At which biaxial strain in the (11-20) plane does the volume per atom of Cd4Hg2SeS5 (P3m1) come to 26.232 Å³, within 0.060 Å³? This is answered with calculations using PBEsol in the unnamed code. The choice is limited to 0, +1.5, +3 and +4.5 %, because runs were possible only at these settings.

The search begins at 0 %, and the result there is 25.459 Å³. Up to this point the value was too low. It is known that stretching a crystal usually gives it more volume, so the search moved to +1.5 % and obtained 25.834 Å³.

A straight line through the last two runs reaches the target at about +3.1 %. The nearest available setting is +3 %, which gives 26.213 Å³. The difference from the target is within the tolerance, and the search was complete after three runs.

The complete set of runs, in the order in which they were made, is shown in the table below.

| strain (%) | volume per atom (Å³) |
|---|---|
| 0 | 25.459 |
| 1.5 | 25.834 |
| 3 | 26.213 |